The task is to find the pressure at which Se2C (Pa-3) has a density of 3.9 g/cm³, within 0.1 g/cm³. The calculations are carried out with r2SCAN+rVV10 in VASP 6.6.1. Calculations can only be run at the following settings: 0, 1.5, 3 and 6 GPa.

Starting at 6 GPa, we obtain 4.3 g/cm³. Our value is too high. It is known that pressure raises the density, so the search continues with 1.5 GPa. This gives 3.6 g/cm³. A linear estimate from the last two runs puts the target at about 3.4 GPa. The nearest setting we can use is 3 GPa, giving 3.9 g/cm³. That is within the tolerance, so the search finishes after three runs.